The question here is at which pressure the lattice parameter b of LiSb3O8 (P2_1/c) reaches 4.707 Å, within 0.006 Å. We answer it with PET-OMat-S calculations in UPET. Runs can be done at 0, 3, 6 and 9 GPa, but not at any setting in between or beyond.

At 0 GPa, the first result is 4.794 Å.

So far the value is too high. Since pressure usually shortens the lattice parameters, the next setting to try is 3 GPa, which gives 4.748 Å.

Drawing a straight line through the last two points puts the target near 5.7 GPa, so we run at 6 GPa, the closest setting available, and get 4.706 Å.

That falls close enough to 4.707 Å, and the search is done.